# Finding a crystal with a chosen minimum direct gap among crystals that contain gallium

The question here is which of 15 crystals that contain gallium has a minimum direct gap of 2.516 eV, within 0.200 eV. We calculate the minimum direct gap for one candidate at a time, using PBE0@PBE in GPAW. The crystal structures had been relaxed with PBE before these calculations. We start from the known mean atomic mass of each candidate, listed here.

```
candidate          mean atomic mass (u)
Ga8As3P5 (Pm)                      58.6
GaInO3 (I4/mcm)                    46.5
Y5GaN6 (Cm)                        49.9
Al6GaBP8 (P-42m)                   30.6
BaLiGaF6 (P312)                    36.4
GaInAsP (P3m1)                     72.6
Al3GaO6 (R-3)                      24.7
GaInO3 (Cm)                        46.5
GaHO2 (Pmn2_1)                     25.7
AlGaIn2O6 (P-6m2)                  42.2
AlGa2SbAs2 (Imm2)                  73.0
AlGaO3 (Cm)                        28.9
Al2GaInP4 (P-4m2)                  45.3
Al3GaIn2As6 (Cm)                   69.2
AlGaAg2Te4 (I-4)                  102.9
```

In crystals that contain gallium, as earlier results show, the minimum direct gap mostly decreases as the mean atomic mass becomes higher. This served as our guide in the search. We start with Al3GaIn2As6, which gives 1.778 eV. To bring the value up, we take Ga8As3P5, which has a lower mean atomic mass (58.6 u). This gives 2.299 eV. A straight-line estimate through the latest two results gives a mean atomic mass of about 54.2 u. Of the candidates not yet calculated, Y5GaN6 lies nearest, at 49.9 u, and yields 2.621 eV. This is the crystal we were looking for, so the search ends here.